**Searching crystals that contain sulfur for a given effective hole mass**

The question here is which of 10 crystals that contain sulfur reaches an effective hole mass of 0.5 mₑ, within 0.1 mₑ. Candidates are calculated one after the other with PBE, using GPAW. Structural relaxation was done beforehand with r2SCAN+D3(BJ), and the values here were calculated on those structures.

For each candidate, the band gap is already known from previous calculations. These values are listed below.

```
candidate   structure  band gap (eV)
Zr2Sn2SeS7       P3m1            0.3
WS2               R3m            1.0
HfSeS            P3m1            0.8
HfS2           P6_3mc            1.1
ZrPtSe2S2          Pm            0.4
SiSnSe3S         P3m1            0.5
SnSeS            P3m1            0.8
HfS2        CdI2 type            1.0
In4TeSe2S          Cm            0.5
ZrS2           P6_3mc            0.9
```

The choice of candidates is guided by earlier results for crystals that contain sulfur. In these, a larger band gap has mostly come with a larger effective hole mass.

The search begins with Zr2Sn2SeS7, which gives 0.3 mₑ. The last result is too low, so a crystal with a larger band gap is next: SiSnSe3S, whose band gap is 0.5 eV. It gives 0.5 mₑ. With this result the search is complete. It took two runs in total.